### A target electron affinity among films that contain sulfur

Using VASP at the HSE06 level, we looked for a crystal among 11 films that contain sulfur whose electron affinity is 4.9 eV, within 0.1 eV, one calculation at a time. The crystal structures had been relaxed beforehand with PBEsol.

The table gives the band gap of each candidate, taken from earlier calculations.

| candidate | crystal structure | film | band gap (eV) |
|---|---|---|---|
| ZnS(11-20) | wurtzite | 5.7 Å | 4.0 |
| Pb3SeS2(11-20) | P-3m1 | 8.4 Å | 1.8 |
| Sn2TeS(11-20) | R-3m | 4.3 Å | 1.6 |
| BaS(110) | rock salt | 15.7 Å | 2.6 |
| MgZn2S3(11-20) | P3m1 | 3.9 Å | 4.1 |
| ZnHgSeS(11-20) | P3m1 | 8.0 Å | 2.2 |
| CdPb3S4(11-20) | R-3m | 8.2 Å | 2.2 |
| CdS(110) | rock salt | 9.5 Å | 0.4 |
| NiS(101) | P4_2/mmc | 8.5 Å | 1.5 |
| CdHgSeS(11-20) | R3m | 4.2 Å | 2.5 |
| ZnBe3Se2S2(11-20) | R3m | 9.0 Å | 3.0 |

Going by earlier results for films that contain sulfur, candidates with a larger band gap should mostly have a smaller electron affinity, so the choice is made on that basis.

The search starts with ZnBe3Se2S2(11-20), giving 3.4 eV.

The value is too low, so the next candidate, Sn2TeS(11-20), has a smaller band gap (1.6 eV). It yields 3.5 eV.

Below the target, hence a smaller band gap: CdS(110), with 0.4 eV, gives 4.9 eV.

This is the crystal sought, so the search ends here.